CdS (wurtzite): finding the strain along [1-100] under uniaxial stress for a given volume per atom

Search for the strain along [1-100] under uniaxial stress that brings the volume per atom of CdS (wurtzite) to 24.68 Å³, within 0.01 Å³. The values are calculated with PBEsol in GPAW. Only the following settings are available: -0.5, 0, +0.5 and +1 %.

A first calculation at 0 % yields 24.61 Å³.

Because stretching a crystal usually gives it more volume and the current value is too low, the next setting to try is +1 %. This yields 24.68 Å³. That meets the tolerance, and the search stops after two runs.